Out of 12 crystals of space group R3m, which one has a density of 4.271 g/cm³, to within 0.100 g/cm³? I calculated the candidates one by one with PET-OMAD-S in UPET. For each candidate, the known mean atomic mass is given in the following table.

```
candidate     mean atomic mass (u)
Si3Sn2Pb3                   117.91
AlGa6As7                     69.27
Si6GeC7                      23.23
Al2Ga5Sb3As4                 76.25
Mg2BeCd2Te5                  92.04
Co2NiRuSi8                   41.86
Si5Ge3Sn2                    59.57
Sc2B3N5                      19.24
ScAgS2                       54.24
MgIrAs2                      91.59
In5SbAsP3                    86.37
TaVMoC2                      70.37
```

For crystals of space group R3m, earlier results show that those with a higher mean atomic mass mostly have a higher density. That helps decide which candidate to try next.

Starting with Al2Ga5Sb3As4, the calculated density is 5.012 g/cm³. Too high, so the next choice is Si5Ge3Sn2, whose mean atomic mass is lower at 59.57 u. The result is 4.261 g/cm³. This crystal matches the target within tolerance, which ends the search.